Here it is shown how one of 14 crystals of three elements can be found with a maximum zone-centre phonon frequency without LO shift within 20.00 cm⁻¹ of 631.68 cm⁻¹. Each calculation is made with PET-OMAD-S in UPET 0.3.1 and covers a single candidate. The following table lists the mean atomic mass of each candidate, which is already known.

| candidate | mean atomic mass (u) |
|---|---|
| Sr6SnO8 (Fm-3m) | 51 |
| TiMoN2 (R-3m) | 43 |
| In3Ag12Au (Pmmm) | 115 |
| Zn5TeSe4 (Imm2) | 77 |
| In2AgSn2 (I4/mmm) | 115 |
| RuSiO4 (Cmmm) | 32 |
| YGa2N3 (P-3m1) | 45 |
| GaTl5Bi6 (I4/mmm) | 195 |
| CdPbSe2 (R-3m) | 119 |
| ZrPd2Si2 (I4/mmm) | 72 |
| HfTi7N8 (P2/m) | 39 |
| GaCu3N (Pm-3m) | 55 |
| Zr2Ti3N5 (C2/m) | 40 |
| MgCdO2 (I-42d) | 42 |

For crystals of three elements, the mean atomic mass and the maximum zone-centre phonon frequency without LO shift have mostly moved in opposite directions in earlier results: a higher mean atomic mass went with a lower maximum zone-centre phonon frequency without LO shift. The next candidate is chosen on this basis.

To begin with, the maximum zone-centre phonon frequency without LO shift of In2AgSn2 is calculated. It is 112.74 cm⁻¹. A lower mean atomic mass should bring the value up, so RuSiO4 is chosen, with 32 u. Its result is 865.24 cm⁻¹. From the last two results, a straight line suggests a mean atomic mass of about 58 u. The candidate closest to this is GaCu3N, with 55 u, and a value of 507.13 cm⁻¹ is found. The next candidate is chosen with a straight line through the last two results, which meets the target at a mean atomic mass of about 47 u. This is closest to YGa2N3 (45 u), which gives 596.50 cm⁻¹. This result is too low, so a crystal with a lower mean atomic mass is chosen next: HfTi7N8, whose mean atomic mass is 39 u. It gives 630.90 cm⁻¹. Since the result is close enough to the target, 631.68 cm⁻¹, this crystal is taken as the answer.